Which of 13 crystals that contain phosphorus has a density of 3.350 g/cm³, within 0.100 g/cm³? We calculate the density with MACE-MPA-0 in MACE 0.3.16, one candidate at a time.

Each candidate comes with a known mean atomic mass, shown in this table.

| candidate | structure | mean atomic mass (u) |
|---|---|---|
| InP2BrO4 | P4/mmm | 40.08 |
| B7Sb3P4 | R3m | 40.35 |
| AlInP2 | Cm | 50.94 |
| Sr2Pd4SbAs2P | P4mm | 90.35 |
| AlSb3As2P2 | Pm | 75.51 |
| CsScPBr | R3m | 72.19 |
| RbTiCuPN | Pmm2 | 48.37 |
| Cd2BiPTe6 | P31m | 123.04 |
| Ga2B3P3N2 | Cm | 29.28 |
| CaZn2AsP | P3m1 | 55.35 |
| InBP2 | P-4m2 | 46.89 |
| MgCdSi2P4 | I-4 | 39.60 |
| LiMnPO4 | Fdd2 | 22.41 |

Earlier results for crystals that contain phosphorus show that those with a higher mean atomic mass mostly have a higher density. We use this to guide the choice.

We start with InP2BrO4. Its density is 5.052 g/cm³.

That is too high, so the next candidate should have a lower mean atomic mass: LiMnPO4, with 22.41 u. It gives 3.332 g/cm³.

That is close enough to the target of 3.350 g/cm³, so the search ends with this crystal after two runs.